### Finding the strain along [001] under uniaxial stress that gives MnReS4 (P-1) the wanted volume per atom

Question: which strain along [001] under uniaxial stress brings the volume per atom of MnReS4 (P-1) to 16.767 Å³, within 0.010 Å³? We use PBE+D3(BJ) calculations in GPAW 26.7.0 to find out. The available settings are -2.25, -1.5, -0.75 and 0 %. No other values can be used.

First we calculate at 0 %. This gives 16.828 Å³. With -0.75 % we get 16.761 Å³. We chose this setting because the last value was too high and stretching a crystal usually gives it more volume. This is close enough to 16.767 Å³. We stop after two runs.